### Locating a prescribed bulk modulus within crystals that contain barium

There are 12 crystals that contain barium to choose from. We look for one with a bulk modulus of 100.8 GPa, within 2.0 GPa, calculating one candidate at a time with PET-MAD-S 1.6 in UPET.

Earlier calculations give the mean nearest-neighbour distance of every candidate. These values are collected in the following table.

<table>
<tr><th>candidate</th><th>structure</th><th>mean nearest-neighbour distance (Å)</th></tr>
<tr><td>Ba4AlSn3</td><td>Pmm2</td><td>3.27</td></tr>
<tr><td>Ba2Cd2BiAsF2</td><td>P4mm</td><td>2.75</td></tr>
<tr><td>Ba5Al9</td><td>R-3m</td><td>3.02</td></tr>
<tr><td>Ba2BrClF2</td><td>P2_1/m</td><td>2.87</td></tr>
<tr><td>BaPtPb</td><td>P-6m2</td><td>3.04</td></tr>
<tr><td>BaRh2Sb2</td><td>I4/mmm</td><td>2.80</td></tr>
<tr><td>Ba2SrS3</td><td>Immm</td><td>3.11</td></tr>
<tr><td>Ba3SrSi4N8</td><td>Cm</td><td>1.98</td></tr>
<tr><td>BaSrGe6</td><td>Fm-3m</td><td>3.21</td></tr>
<tr><td>BaMoO3</td><td>cubic perovskite</td><td>2.19</td></tr>
<tr><td>BaCaCu2Si2</td><td>Pmm2</td><td>2.64</td></tr>
<tr><td>Ba2Zr2N3F3</td><td>P4mm</td><td>2.24</td></tr>
</table>

Among crystals that contain barium, a larger mean nearest-neighbour distance has in earlier results mostly gone together with a lower bulk modulus. The search draws on this tendency. For Ba5Al9, the first candidate, the calculation yields 38.2 GPa. This is too low, so a crystal with a smaller mean nearest-neighbour distance comes next. It is Ba2Zr2N3F3, with a mean nearest-neighbour distance of 2.24 Å, and it gives 86.3 GPa. The last two results define a straight line. It reaches the target at a mean nearest-neighbour distance of roughly 2.00 Å, so Ba3SrSi4N8, at 1.98 Å, is next. Its value is 100.0 GPa. Ba3SrSi4N8 meets the target of 100.8 GPa with 100.0 GPa, after three runs.